Biaxial strain in the (0001) plane as a control on the mean nearest-neighbour distance of Li14P2N6O3 (P-3)

Our target is a mean nearest-neighbour distance of 1.8614 Å for Li14P2N6O3 (P-3), within 0.0020 Å. We vary the biaxial strain in the (0001) plane and calculate each setting with r2SCAN in VASP. We restrict the search to -2.4, -1.2, 0, +1.2 and +2.4 %, since these are the only settings at which a run is possible.

We begin at 0 %, which gives 1.8511 Å.

The value so far is too low. Since stretching a crystal usually moves its atoms apart, we move to +1.2 %, which gives 1.8608 Å. We are now within the tolerance, so no further run is needed. The search takes two runs in total.